We require a crystal, from 11 crystals that contain magnesium, whose effective electron mass is 0.165 mₑ (tolerance 0.010 mₑ). Each candidate is calculated in turn with SIESTA 5.4.2 at the PBE+D3(BJ) level. Before these calculations, all structures had been relaxed using PBEsol. Earlier calculations give the following values of minimum direct gap for the candidates.

| candidate | minimum direct gap (eV) |
|---|---|
| Mg3Zn5O8 (P3m1) | 1.395 |
| Ca2Mg2OF6 (Pmmn) | 4.766 |
| MgZn3O4 (P3m1) | 1.389 |
| Mg2SiO4 (P-3m1) | 4.761 |
| MgZnSi2O6 (R3) | 4.857 |
| MgCu2SnS4 (I-4) | 0.515 |
| MgGa2GeN4 (I-4) | 2.035 |
| Mg2SiGeO6 (Cc) | 3.755 |
| MgZnGe2O6 (R3) | 3.136 |
| MgZn2CdO4 (P3m1) | 0.508 |
| Mg3ZnSe4 (R-3m) | 1.479 |

For crystals that contain magnesium, previous results indicate that the effective electron mass is mostly larger where the minimum direct gap is larger. The choice of the next candidate follows this trend.

The first calculation, for Ca2Mg2OF6, yields 0.507 mₑ. The value exceeds the target. We therefore moved to MgZn2CdO4, whose minimum direct gap is smaller at 0.508 eV, and obtained 0.170 mₑ. This crystal meets the requirement, and no further candidates need checking.